# Finding the biaxial strain in the (0001) plane that gives B2SbN (P3m1) a desired Fermi velocity

The question addressed here is at which biaxial strain in the (0001) plane the Fermi velocity of B2SbN (P3m1) reaches 3.49 ×10⁵ m/s, within 0.04 ×10⁵ m/s, and it is answered by r2SCAN calculations in the unnamed plane-wave code. Calculations are available only at -1, 0, +1 and +2 %, so the answer can be given only in terms of these settings.

The first setting tried is 0 %, which gives 3.76 ×10⁵ m/s.

Since the result is too high and the direction of change is not yet known, a second run is carried out at +1 %, which yields 3.51 ×10⁵ m/s.

Since this agrees with the target of 3.49 ×10⁵ m/s within the tolerance, no further runs are needed.